To find which of 9 films that contain aluminium has an electron affinity of 4.08 eV within 0.05 eV, I calculated the candidates one by one using SIESTA at the PBEsol+D3 level. The geometry of each crystal comes from a prior relaxation with PBEsol. Earlier calculations give the band gap for every candidate, as shown below.

\begin{tabular}{lrrr}
\hline
candidate & crystal structure & film & band gap (eV) \\
\hline
AlB2N3(100) & I-4m2 & 8.1 Å & 1.48 \\
AlIn3P4(11-20) & P3m1 & 10.2 Å & 1.50 \\
AlGaInSb3(100) & Imm2 & 4.4 Å & 1.02 \\
Al2O3(11-20) & R-3c & 7.2 Å & 3.16 \\
Al4GaP5(11-20) & R3m & 5.8 Å & 0.30 \\
LiAlO2(001) & P4\_12\_12 & 4.7 Å & 3.54 \\
AlGa2As2P(11-20) & P3m1 & 7.9 Å & 1.06 \\
Al3Ga2Sb4As(11-20) & R3m & 4.3 Å & 1.39 \\
NaLiAl2Se4(110) & C222\_1 & 13.2 Å & 2.47 \\
\hline
\end{tabular}

The choice was guided by earlier results for films that contain aluminium, in which a larger band gap mostly came with a smaller electron affinity.

1. I began with Al3Ga2Sb4As(11-20), which gave 3.60 eV.
2. To bring the value up, I chose Al4GaP5(11-20), whose band gap is smaller at 0.30 eV. Its result was 5.10 eV.
3. To bring the value down, I chose AlGa2As2P(11-20), whose band gap is larger at 1.06 eV. Its result was 4.11 eV.

With this result inside the tolerance, this crystal is the one sought, found after three runs.